We look for the pressure that brings the volume per atom of BaZnF4 (R-3m) to 13.9 Å³ (tolerance 0.2 Å³), calculating with PET-OMat-S in UPET 0.3.1. The calculations can be run at 0, 5, 10 and 15 GPa and at no other settings.

At 0 GPa, the calculation gives 15.7 Å³.

Pressure lowers the volume per atom. With the value so far too high, the search continues at 10 GPa, which yields 14.0 Å³. This is within the tolerance, so the search ends.